Tuning the mean nearest-neighbour distance of ZnAlRe2Mo2 (Cm) by biaxial strain in the (100) plane

The question is which biaxial strain in the (100) plane gives ZnAlRe2Mo2 (Cm) a mean nearest-neighbour distance of 2.667 Å, allowing a deviation of 0.002 Å. I answer it with CP2K, at the PBE level. Only the settings 0, +1.2, +2.4 and +3.6 % are open to calculation.

The run at +3.6 % comes first and gives 2.681 Å. So far the result is too high. It is known that stretching a crystal usually moves its atoms apart. This points me to +2.4 %, and that run gives 2.667 Å. The result falls inside the tolerance, and I stop the search at this point.